This section determines the share of C replaced by Si that gives C (diamond) a lattice parameter a of 4.2209 Å, within 0.0300 Å, from Tersoff calculations in LAMMPS. The available settings are limited to 0, 37.5, 50, 87.5 and 100 %.

Our starting point is 0 %, with a result of 3.5656 Å. The result at the extreme setting lies below the target, which leaves settings on a single side. Of these, 37.5 % is the next to run, and it returns 4.2361 Å. This lies within the tolerance of the target, and the search ends here.